For Cs2NiBrCl5 (I4mm) we set out to find the biaxial strain in the (001) plane at which its density reaches 3.47 g/cm³, within 0.01 g/cm³, by calculation with r2SCAN in VASP. Only the settings -1.2, 0, +1.2 and +2.4 % were available for runs, and no values between them have been computed.

A first run at 0 % yielded 3.55 g/cm³.

The value obtained so far was too high, and since stretching a crystal usually lowers its density, the search moved to +2.4 %, which gave 3.48 g/cm³. This lies within the tolerance, so the search ended here after two runs.